The task was to set the biaxial strain in the (001) plane so that Mg2ZnCdSeS3 (Cm) had a mean nearest-neighbour distance of 2.3983 Å, within 0.0010 Å. Calculations with PBEsol in GPAW answered it. The available settings were -2.4, -1.2, 0, +1.2 and +2.4 %. No others could be used.

At 0 %, the first run gave 2.4050 Å. We had a value that was too high. The physics was clear: stretching a crystal usually moves its atoms apart. So −1.2 % came next. Its result was 2.3989 Å. The result was close enough to the target of 2.3983 Å. The search ended after two runs.